The task is to find, among 10 crystals that contain chromium, one whose mean nearest-neighbour distance equals 2.409 Å within 0.030 Å. Each candidate is calculated in turn with VASP 6.6.1 at the PBEsol level.

Each candidate is listed with its mean atomic mass, which is known beforehand.

| candidate | mean atomic mass (u) |
|---|---|
| Ti2CrN3 (P-3m1) | 31.6 |
| Sr2HfCrO6 (Fm-3m) | 50.2 |
| VCrO4 (Cmmm) | 27.8 |
| VCr2WN4 (P3m1) | 49.4 |
| ZnCrFeNi (P4mm) | 58.0 |
| Mn2Cr (Fmmm) | 54.0 |
| ZrHfCr2W2 (Imm2) | 123.6 |
| CrHg2Ge2 (Imm2) | 119.7 |
| TiCr3Cu2S8 (R-3m) | 42.0 |
| ZnCr4CoO8 (F-43m) | 32.9 |

The choice is guided by earlier results for crystals that contain chromium, in which the mean nearest-neighbour distance is mostly larger where the mean atomic mass is higher.

The first candidate is CrHg2Ge2, and its mean nearest-neighbour distance comes out as 2.644 Å. Since the result is too high, a lower mean atomic mass is required. The candidate ZnCrFeNi (58.0 u) gives 2.473 Å. A straight line through the last two results puts the target at a mean atomic mass of about 34.9 u. Of the remaining candidates, ZnCr4CoO8 comes nearest (32.9 u) and gives 1.967 Å. By a straight line through the last two points, the target lies near a mean atomic mass of 54.8 u. Mn2Cr, with 54.0 u, comes closest and gives 2.397 Å. The search is ended here, since this crystal is the one sought. It was found after four runs.